# Which of the crystals that contain rhenium has the density of states near the Fermi level we want

Here we have 9 crystals that contain rhenium, and we want the one whose density of states near the Fermi level is 0.264 states/eV per atom, give or take 0.030 states/eV per atom. The density of states near the Fermi level of each candidate gets calculated with LDA in Quantum ESPRESSO 7.5, one after the other. Just so it's clear where the structures come from, they had been relaxed with PBEsol beforehand, not with the method used for these values.

Already known for each candidate is its mean atomic mass, shown below.

```
candidate         mean atomic mass (u)
AgRe4 (I4/mmm)                   170.5
Re2W (Fmmm)                      185.4
Re3Mo (P-6m2)                    163.6
ReB2 (P6_3/mmc)                   69.3
Re3Mo (I4/mmm)                   163.6
Re3Mo (P6_3/mmc)                 163.6
ReTcO6 (P4/mmm)                   47.4
ReWO6 (P4/mmm)                    58.3
ReW2 (Fmmm)                      184.6
```

We can lean on earlier results here. For crystals that contain rhenium, a higher mean atomic mass mostly comes with a higher density of states near the Fermi level. We start with Re3Mo (P-6m2), whose density of states near the Fermi level comes out as 1.022 states/eV per atom. The result exceeds the target, and the search turns to a lower mean atomic mass. The choice is ReTcO6, at 47.4 u, which yields 0.250 states/eV per atom. That matches 0.264 states/eV per atom, so the search ends here after two runs.